This search goes through 14 crystals that contain sulfur to find one with a minimum direct gap of 1.41 eV within 0.10 eV. The calculations use PW91 in VASP, one crystal at a time.

Previous calculations have established the formation energy of each candidate. These values are collected here.

| candidate | structure | formation energy (eV/atom) |
|---|---|---|
| Zn3TeSeS | P3m1 | -0.6236 |
| Pb4Te2SeS | P2/m | -0.4882 |
| Cd2SnPb2S5 | R3m | -0.5141 |
| ZrHfS4 | P-4m2 | -1.3528 |
| Cs2Sc2SO3 | R-3m | -2.5057 |
| Zn2CdHgS4 | P3m1 | -0.5738 |
| Mg3SeS2 | P3m1 | -1.4017 |
| SrAl2B2S7 | R32 | -0.9335 |
| Cs2Ga2SO3 | R-3m | -1.5689 |
| Mg2Zn4Se5S | P3m1 | -0.9093 |
| Cs2Al2SO3 | R-3m | -2.2948 |
| Mg2Zn2SeS3 | P3m1 | -1.1093 |
| Li2TaNbS6 | R3 | -0.9648 |
| Zn6Te2Se3S | P3m1 | -0.6186 |

In earlier results for crystals that contain sulfur, crystals with a higher formation energy were mostly found to have a smaller minimum direct gap. This is taken into account when selecting the next candidate.

The first candidate is Zn2CdHgS4, and its minimum direct gap comes out as 0.61 eV.

To bring the value up, we go to a lower formation energy. The candidate Mg2Zn2SeS3, at -1.1093 eV/atom, gives 1.86 eV.

A straight line through the last two results places the target at a formation energy of about -0.9165 eV/atom. The closest remaining candidate is Mg2Zn4Se5S (-0.9093 eV/atom), which gives 1.47 eV.

Since this is within the tolerance of the target, no further crystals need to be examined.